**A search among crystals of space group P4mm that contain oxygen for a crystal with a given density**

We look for a crystal among 9 crystals of space group P4mm that contain oxygen whose density is 7.989 g/cm³, to within 0.050 g/cm³. Each candidate is calculated separately with r2SCAN, using VASP.

The following table gives the known mean atomic mass of the candidates.

```
candidate     mean atomic mass (u)
NaSn2BiO6                     56.5
LaInAg2Se2O2                  82.4
ZrTiGe2O6                     38.0
SrTiPb2O6                     64.6
BaSrZrHfO6                    59.1
NaPb2BiO6                     74.2
LaAg2BiSe2O2                  94.2
Ba2TiSnO6                     53.7
TaInAg2O5                     65.7
```

Previous results for crystals of space group P4mm that contain oxygen suggest a rule we can use here: a higher mean atomic mass mostly comes with a higher density. We pick candidates accordingly.

The first candidate is ZrTiGe2O6. Its density comes out as 4.808 g/cm³.

The result is below the target. We therefore choose a candidate with a higher mean atomic mass, namely LaAg2BiSe2O2 (94.2 u), and obtain 7.980 g/cm³.

The search is complete: this is the crystal we were after, found after two runs.